## Searching crystals that contain iron for a crystal with a wanted Debye temperature

We search 11 crystals that contain iron for one with a Debye temperature of 719 K (to within 7 K), calculating candidates one by one with PET-OMat-S in UPET 0.3.1.

Earlier calculations provide the following mean nearest-neighbour distances for the candidates.

```
candidate,structure,mean nearest-neighbour distance (Å)
HfZnFe2O6,R3,2.0030
FeCo4Ni3,P-4m2,2.4668
LaFe3Sn2,P6/mmm,2.7603
TiFePdSi2,I-4m2,2.4197
MnFe3Ni3Pd,P4mm,2.5265
ZnFeNiAu,Pmm2,2.6048
Fe3CoB4,C222_1,1.9659
CaFe2AsP,I4mm,2.3966
MnFe3Pt4,I4/mmm,2.6985
MnFe2Ni8Pt,P4mm,2.5071
MnFe3Ni2Pt2,Pmmm,2.5809
```

We are guided by a trend from earlier results for crystals that contain iron: a larger mean nearest-neighbour distance mostly comes with a lower Debye temperature.

The first result, for TiFePdSi2, is 420 K. The value is too low, and Fe3CoB4, having a smaller mean nearest-neighbour distance of 1.9659 Å, is therefore examined. It gives 723 K. The search ends here, since this crystal is the one that matches 719 K.